**Determination of the share of As replaced by Bi yielding a specified density for BaPd2As2 (P4/mmm)**

The question is at which share of As replaced by Bi the density of BaPd2As2 (P4/mmm) comes to 9.2 g/cm³, within 0.1 g/cm³. It was answered by calculations with r2SCAN using VASP. Calculations can be performed only at the following settings: 0, 25, 50, 75 and 100 %.

The search was begun at 0 %, where 7.5 g/cm³ was obtained. Since the first run, at the outermost setting, gave too low a value, only one direction was left open. Accordingly, 50 % was examined next, and 8.4 g/cm³ was obtained. A straight line through the last two runs reaches the target at about 94 %. The nearest available setting, 100 %, gave 9.2 g/cm³. This lies within the tolerance, and the search was ended after three runs.